Among 11 crystals of two elements, we calculate the density of one candidate at a time with PBEsol in GPAW, looking for one within 0.400 g/cm³ of 9.612 g/cm³.

To guide the search, the mean atomic mass of each candidate is listed below:

| candidate | structure | mean atomic mass (u) |
|---|---|---|
| Ti2O3 | R-3c | 28.75 |
| Ga3Au | P6_3/mmc | 101.53 |
| RhIr3 | Cu3Au type | 169.89 |
| FeCu | R-3m | 59.70 |
| Ni2Sn | P6_3/mmc | 78.70 |
| BaB6 | Pm-3m | 28.88 |
| Au3Ge | Fm-3m | 165.88 |
| NiSi | rock salt | 43.39 |
| Mg3Hg | Cu3Au type | 68.38 |
| GaPt | Amm2 | 132.40 |
| ZnO | P4_2/mnm | 40.69 |

The choice is guided by a pattern seen earlier in crystals of two elements. Those whose mean atomic mass is higher mostly have a higher density. Our first calculation, for NiSi, gives 5.586 g/cm³. That falls short of the target, which points to a higher mean atomic mass. The choice is Ni2Sn, with a mean atomic mass of 78.70 u, and it comes out at 9.736 g/cm³. That matches the target of 9.612 g/cm³, so this crystal is the one the search was after.